### Target mean nearest-neighbour distance for TaSbO5 (I4mm): search over pressure

This search targets a mean nearest-neighbour distance of 1.893 Å, within 0.002 Å, for TaSbO5 (I4mm), varying the pressure. All runs use PBEsol in VASP. Runs can be performed at 0, 2, 4 and 8 GPa, and at no other setting.

The first run, at 0 GPa, gives 1.902 Å. It is known that pressure usually brings the atoms closer together. As the value was too high, the search moved to 2 GPa, and the result was 1.894 Å. This meets the target within the tolerance. In total, two runs were needed.